There are 12 crystals that contain rhodium to choose from, and the goal is a density of states near the Fermi level of 0.177 states/eV per atom within 0.040 states/eV per atom. Candidates are calculated in turn with PBE in SIESTA.

The table below gives the known mean atomic mass of each candidate.

```
candidate	mean atomic mass (u)
NbRh3 (Cu3Au type)	100
Sr2RhS2O2 (I4/mmm)	53
LaRh2 (cubic Laves)	115
HfRh3 (Cu3Au type)	122
CoRhRu2 (P2/m)	91
AgPtRh3 (R3m)	122
NaRhO2 (R-3m)	39
RhGe (NiAs type)	88
MnRh2Ge (Heusler)	83
RhIr (Pmmm)	148
Li4HgRh2Pb (R3m)	80
Al5RhW2 (P4/mmm)	76
```

For crystals that contain rhodium, earlier results link a higher mean atomic mass to a higher density of states near the Fermi level in most cases. This is used to pick the next candidate. I started with LaRh2 and got a density of states near the Fermi level of 0.535 states/eV per atom. To bring the value down, the next candidate has a lower mean atomic mass: RhGe (88 u). The result is 0.377 states/eV per atom. Drawing a straight line through the last two results gives a mean atomic mass of roughly 54 u. The closest remaining match is Sr2RhS2O2 at 53 u, with a result of 0.749 states/eV per atom. The value for Sr2RhS2O2 went away from the target despite its mean atomic mass, so that property alone does not settle it. The search goes on from here. To bring the value down, the next candidate has a lower mean atomic mass: NaRhO2 (39 u). The result is 0.160 states/eV per atom. That matches the target within the tolerance, so the search stops with this crystal.